This entry searches 14 crystals of space group R3c for an elastic constant C11 of 244.2 GPa. A deviation of 10.0 GPa is accepted. Each candidate is calculated in turn with SevenNet-l3i5 in SevenNet 0.13.0.

Earlier calculations provide the formation energy for all candidates. The table gives them.

```
candidate  formation energy (eV/atom)
RuBiO3                          -0.93
PbGeO3                          -1.31
Cu3AsSe3                        -0.07
ZrZnO3                          -2.49
AlInO3                          -2.23
Na3AsSe3                        -0.81
ZnSiO3                          -1.99
Au3AsSe3                        -0.06
TiAlO3                          -2.86
ScInO3                          -2.52
HfZnO3                          -2.64
LiTaO3                          -2.71
ScAlO3                          -3.23
GdGaO3                          -2.62
```

For crystals of space group R3c, the formation energy and the elastic constant C11 tend to move in opposite directions. A higher formation energy usually means a lower elastic constant C11. The search uses this pattern.

The first candidate is ZnSiO3. Its elastic constant C11 comes out as 466.3 GPa. The target is lower. Hence Cu3AsSe3 is tried, whose formation energy is higher at -0.07 eV/atom. Its value is 29.6 GPa. The last two results, joined by a straight line, suggest a formation energy of about -1.01 eV/atom. Among those left, RuBiO3 (-0.93 eV/atom) is closest, and it gives 235.4 GPa. This crystal is the one that was looked for.